Using SIESTA 5.4.2 with PBEsol, runs for GeN2 (Pa-3) at different values of pressure are made until the minimum direct gap comes within 0.04 eV of 3.21 eV. Only 0, 5, 10, 15 and 20 GPa are available as settings for the runs.

A first run is made at 20 GPa and gives 3.61 eV.
With the starting run at the edge of the range and its value too high, all remaining candidates lie on one side. Result for 10 GPa: 3.21 eV.
That is within tolerance, so the search stops here.